Runs with mBEEF in VASP are used to find the pressure that brings the volume per atom of ZrO (P-62m) to 12.82 Å³, within 0.05 Å³. The choice is limited to 0, 5, 10, 15 and 20 GPa, since runs are possible only there.

The search starts at 10 GPa, which gives 12.26 Å³. The value so far is too low. Since pressure lowers the volume per atom, the next setting is 0 GPa, which gives 12.83 Å³. The search therefore ends, since the result is within the tolerance.